### Finding the pressure that gives AlGaIn2O6 (R3) a target volume per atom

For AlGaIn2O6 (R3), I searched for the pressure that brings the volume per atom to 11.026 Å³ ± 0.030 Å³. All runs used PBE in VASP. Only the settings 0, 2.5, 5, 7.5 and 10 GPa are open to me for calculations.

I started at 2.5 GPa and obtained 10.871 Å³.

The value so far is too low. Since pressure lowers the volume per atom, I moved to 0 GPa, which gave 11.039 Å³.

The result lies within the tolerance of the target, so no further runs are needed.

Interpolating between the runs, exactly 11.026 Å³ would be reached at about 0.19 GPa.